The question is which of 11 films that contain silicon has an ionisation energy of 1.069 eV, to within 0.200 eV. We answer it with PBEsol calculations in SIESTA 5.4.2, one candidate at a time. Earlier calculations provide the mean nearest-neighbour distance for every candidate, as the following table shows.

```
candidate          crystal structure                               film  mean nearest-neighbour distance (Å)
Si4Cl(111)                         –  13 Å, H-capped, Cl at the surface                                2.253
Si3C(11-20)                      R3m                              3.4 Å                                1.934
SiO2(100)                     rutile                              8.5 Å                                1.743
Sr2Si(010)                      Pnma                              5.2 Å                                3.013
CaAl2Si2(11-20)                    –             8 Å, Ca at the surface                                2.586
SrAl2Si2(11-20)                P-3m1                              8.4 Å                                2.608
SiSnSO3(010)                       –              9 Å, S at the surface                                1.846
CaMgAl4Si4(11-20)                  –             8 Å, Mg at the surface                                2.573
ZnSiAsP(11-20)                     –             8 Å, As at the surface                                2.321
Ba2Si(111)              antifluorite                             13.9 Å                                3.398
SiSnSeO3(010)                      –             9 Å, Se at the surface                                1.897
```

Earlier results for films that contain silicon show that those with a larger mean nearest-neighbour distance mostly have a lower ionisation energy, and this trend guides the choice among the candidates. For CaAl2Si2(11-20), the first candidate, we obtain an ionisation energy of 3.759 eV. Since the result is too high, the next candidate has a larger mean nearest-neighbour distance. For Ba2Si(111) (3.398 Å), we obtain 0.960 eV. This crystal is the one sought, and the search ends.